In this search, the setting that changes is the pressure, and the goal is a minimum direct gap of 4.618 eV for Al5BN6 (P3m1), within 0.020 eV. All runs use rev-vdW-DF2 in CP2K 2026.2. These calculations start from structures that had already been relaxed, using r2SCAN rather than the method applied here. It helps to keep in mind that the calculations cover just 0, 2.5, 5, 7.5 and 10 GPa, and nothing beyond these settings.

We begin at 0 GPa, which gives 4.226 eV.

The first run already used a setting at one end of the available range, and its result came out too low. That leaves only settings on one side to try, so the next run uses 2.5 GPa. It gives 4.328 eV.

If the result changed in a straight line, the target would lie at about 9.6 GPa. The run at 10 GPa, the nearest available setting, gives 4.612 eV.

This result is within the tolerance, which brings the search to an end.